We want to know at which biaxial strain in the (0001) plane the in-plane stress of TiTaW2Mo4 (R-3m) comes to -3.66 GPa, allowing a deviation of 0.40 GPa. Calculations with PBEsol in VASP give the answer. The runs can only be made at the following settings: -1, -0.5, +0.5 and +1 %.

The search begins with a run at +1 %, which gives 3.68 GPa.

At this point the value is too high. It is known that more stretching needs more tensile stress, so the search moves to +0.5 %. The result there is 1.85 GPa.

If we draw a straight line through the last two results, it meets the target at roughly -1.01 %. We use the closest setting, -1 %, and obtain -3.63 GPa.

This meets the tolerance, and the search finishes.